**Searching crystals that contain sulfur for a crystal with a given band gap**

Which of 9 crystals that contain sulfur has a band gap of 1.48 eV, within 0.06 eV? We calculate the band gap one candidate at a time with PBEsol+D3(BJ) in Quantum ESPRESSO. We relax the crystal structures with r2SCAN before these calculations. Each candidate comes with a known mean atomic mass, listed below.

| candidate | mean atomic mass (u) |
|---|---|
| ZnCuTeS (R3m) | 72 |
| Zn6TeSeS4 (P3m1) | 61 |
| SnS2 (Fd-3m) | 61 |
| La4SeS3O4 (Cm) | 66 |
| MgZn2CdS4 (P3m1) | 49 |
| Cd6TeSeS4 (P3m1) | 84 |
| SrS2 (I4/mmm) | 51 |
| Mg2Zn2CdS5 (I-4m2) | 45 |
| Hg6TeSeS4 (P3m1) | 128 |

The search relies on earlier results for crystals that contain sulfur, in which a higher mean atomic mass mostly comes with a smaller band gap.

The first candidate is Hg6TeSeS4, and its band gap comes out at 0.00 eV.

The result is too low, so we move to a crystal with a lower mean atomic mass: Cd6TeSeS4, with 84 u. It gives 0.00 eV.

The last value lies below the target, so the next candidate needs a lower mean atomic mass. We choose Mg2Zn2CdS5 (45 u), which gives 1.97 eV.

The linear estimate through the last two points is a mean atomic mass of 55 u. The nearest candidate still open is SrS2, with 51 u. The result is 1.50 eV.

The result identifies this crystal as the one sought, which completes the search.